The aim here is to find the biaxial strain in its plane that gives PtSnSe2S2 (single layer) a band gap of 0.862 eV, within 0.020 eV. I ran the calculations with PBEsol in VASP 6.6.1. The settings are limited to 0, +1.5, +3 and +4.5 %, so any run has to use one of them.

The search began at +1.5 %, with a result of 0.813 eV. The value is too low, and one run alone does not show the direction. A second run at +4.5 % gave 0.969 eV. Following a straight line through the last two runs leads to about +2.4 %. The nearest available setting, +3 %, gave 0.896 eV. No setting met the tolerance. The target of 0.862 eV lies between the results for +1.5 % and +3 %, which are neighbouring settings, but neither result is close enough. The closer of the two is +3 %, at 0.896 eV. A straight line between the two results reaches the target at about +2.4 %.